### Screening point defects in crystals that contain lithium for a target substitution energy

The target was a substitution energy of 3.449 eV, within 0.200 eV, and the candidates were 10 point defects in crystals that contain lithium. I calculated them one at a time with PBE in VASP.

The distance to the site's neighbours of each candidate was already known from earlier calculations:

```
candidate   crystal structure                                                              defect  mean distance to neighbours (Å)
LiO                  P6_3/mmc                                           P-doped, cell of 32 atoms                           1.6858
Li6LaYBi4                P2/m                                          Sb-doped, cell of 24 atoms                           3.0807
Li2F                CdI2 type                                           C-doped, cell of 27 atoms                           2.0078
LiPF6                     R-3  Sn-doped, +3% biaxial strain in the (0001) plane, cell of 32 atoms                           1.9907
Ba2NaLiH6               Fm-3m                                          Pb-doped, cell of 40 atoms                           2.2687
LiBeAs                 P4/nmm                                          Sn-doped, cell of 24 atoms                           2.5151
Li3Au                   Fm-3m                                          Pt-doped, cell of 32 atoms                           2.6580
Li2PtSb                 F-43m                                          Pb-doped, cell of 32 atoms                           2.8247
SrLi4S2Br2             P4/mmm                                          Hg-doped, cell of 36 atoms                           2.7062
LiNbO3                    R-3                                          Na-doped, cell of 40 atoms                           2.3306
```

In earlier results for point defects in crystals that contain lithium, the substitution energy was mostly lower when the distance to the site's neighbours was larger, which I used to pick the next candidate.

The search began with Hg-doped SrLi4S2Br2, for which I got 2.758 eV.

The result was below the target, so the next candidate needed a smaller distance to the site's neighbours. I chose Pt-doped Li3Au (2.6580 Å), which gave −0.104 eV.

The step to Pt-doped Li3Au led away from the target, against expectation, so the distance to the site's neighbours did not tell the whole story. The search continued. Since the value was too low, I went for C-doped Li2F, with a smaller distance to the site's neighbours of 2.0078 Å. It came out at 7.996 eV.

The last two points, on a straight line, pointed to a distance to the site's neighbours of about 2.3728 Å. Among the remaining crystals, Na-doped LiNbO3 with 2.3306 Å was closest. It gave 0.393 eV.

A straight line through the last two results put the target at a distance to the site's neighbours of about 2.2009 Å. Of the crystals left, Pb-doped Ba2NaLiH6 came nearest (2.2687 Å), and it gave 3.442 eV.

That was within the tolerance of the target, so this crystal was the one I was looking for.